A wanted density for Al4As3P (Cm): finding the right share of As replaced by Sb

In this example, the share of As replaced by Sb is sought at which the density of Al4As3P (Cm) reaches 3.88 g/cm³, within 0.02 g/cm³. The question is answered by calculations with PET-MAD-S 1.6 in UPET. The choice of settings is limited, since a run can be set up only at 0, 33.3, 66.7 and 100 %.

The search is started at 0 %, where 3.38 g/cm³ is obtained. A value that is too low was found at the first setting, which lies at the edge of the available range. All remaining candidates are on one side of it. 66.7 % is therefore chosen, and the result is 3.75 g/cm³.

A straight line through the last two runs reaches the target at about 90 %. The nearest setting available is 100 %, where 3.87 g/cm³ is obtained. The required accuracy has been reached, and the search is finished with three runs.